### Worked problem: a target density among crystals of space group R-3m that contain oxygen

Using PBE in VASP, candidates among 15 crystals of space group R-3m that contain oxygen are calculated one by one until one has a density within 0.2 g/cm³ of 9.3 g/cm³. The mean atomic mass of each candidate is already known:

| candidate | mean atomic mass (u) |
|---|---|
| LuAgO2 | 78.7 |
| La4HfTi3O14 | 50.1 |
| LuTlO2 | 102.8 |
| V2O3 | 30.0 |
| Zr4BiSb3O14 | 52.9 |
| LiCoO2 | 24.5 |
| BaHgO2 | 92.5 |
| MgZn4O5 | 36.6 |
| Li4FeCo3O8 | 24.3 |
| NaLuO2 | 57.5 |
| Cd3BiO8 | 56.2 |
| Zr2HfGe2O10 | 44.4 |
| Co2SO | 41.5 |
| Li2NbV3O8 | 27.7 |
| CuAg2O2 | 62.3 |

To choose the next candidate, use the trend seen earlier for crystals of space group R-3m that contain oxygen: those with a higher mean atomic mass mostly have a higher density. The first candidate is Co2SO, with a density of 6.2 g/cm³. To bring the value up, LuAgO2 is taken next, since its mean atomic mass is higher (78.7 u). The result is 9.2 g/cm³. The search therefore ends here, after two runs, with the crystal that reaches 9.3 g/cm³.